Goal for Ba2TaBiO6 (Pmm2): find the strain along [001] under uniaxial stress at which its effective electron mass reaches 1.234 mₑ, within 0.008 mₑ. We calculate this with PBE in CP2K 2026.2. The available settings are limited to 0, +1, +2 and +3 %, and the answer must be sought among these.

We started at 0 % and got 1.167 mₑ. Since the first run already used an extreme setting and its value was too low, the search can only move one way. +1 % is next and gives 1.189 mₑ. The linear estimate says about +3.0 %. We ran the nearest available setting, +3 %, and got 1.249 mₑ. With the target between +1 % and +3 %, the next run is at +2 %. It gives 1.210 mₑ. The target of 1.234 mₑ falls between the results for +2 % and +3 %, two neighbouring settings, but neither is within the tolerance. The closest is +3 %, at 1.249 mₑ. A straight line between the two results reaches 1.234 mₑ at about +2.6 %.

The table below collects the runs above, oldest first.

\begin{tabular}{lr}
\hline
strain (\%) & electron mass (mₑ) \\
\hline
0 & 1.167 \\
1 & 1.189 \\
3 & 1.249 \\
2 & 1.210 \\
\hline
\end{tabular}